The question is simple: for which pressure does the density of Zr2HfSiC4 (P3m1) come to 6.33 g/cm³, within a margin of 0.02 g/cm³? Calculations with PBEsol in VASP supply the answer. Any answer has to come from a short list, since runs are available at 0, 2.5, 5 and 10 GPa and nowhere in between.

The opening run is made at 0 GPa and returns 6.23 g/cm³. At this point the value is too low. It is well established that pressure raises the density, so 2.5 GPa is the sensible next step. It gives 6.33 g/cm³. That is within the tolerance, so the search stops here.